Matching a target minimum direct gap within crystals of space group I4/mmm

Which of 10 crystals of space group I4/mmm reaches a minimum direct gap of 3.141 eV? A deviation of up to 0.100 eV is accepted. The candidates are calculated one after the other, using HSE06 in VASP. The geometries come from a prior relaxation with PBEsol.

The candidates and their known mean atomic masses are as follows.

```
candidate  mean atomic mass (u)
Sc2SeO2                    40.2
Li3ICl2                    36.4
Ca4As2O                    46.6
Sr4As2O                    73.8
K6SeS2                     42.0
Ba4As2O                   102.2
Pb3Te2Se                  159.3
Ca2ZnN2                    34.7
Sn4PbSe5                  107.7
Pb3TeSe2                  151.2
```

The choice of candidates relies on earlier results for crystals of space group I4/mmm. There, the minimum direct gap mostly falls as the mean atomic mass rises. Those with a higher mean atomic mass mostly have a smaller minimum direct gap. The search starts with Li3ICl2. The calculated minimum direct gap is 5.992 eV. Since the value is too high, Ba4As2O follows. Its mean atomic mass of 102.2 u is higher. The calculation gives 1.211 eV. The last two results define a straight line. It reaches the target near a mean atomic mass of 75.6 u. Sr4As2O is the nearest candidate left, at 73.8 u. It gives 1.906 eV. Too low. The next pick is Sc2SeO2, whose mean atomic mass is lower, at 40.2 u. It gives 3.166 eV. This crystal matches the target of 3.141 eV. The search is complete after four runs.